For Y2ScInN4 (R3m), the density should reach 6.695 g/cm³, give or take 0.020 g/cm³. The setting varied is the biaxial strain in the (0001) plane, and each run uses PBEsol in Quantum ESPRESSO 7.5. Runs are available only at the following settings: -4.5, -3, -1.5 and 0 %.

The search starts at 0 %, which gives 6.263 g/cm³. At this point the value is too low. We know that stretching a crystal usually lowers its density. Following that, the next choice is -3 %, and the result is 6.546 g/cm³. The last two runs, joined by a straight line, give an estimate of about -4.6 %. The next run therefore goes to -4.5 %, the nearest available setting, giving 6.697 g/cm³. That falls within the tolerance, which completes the search in three runs.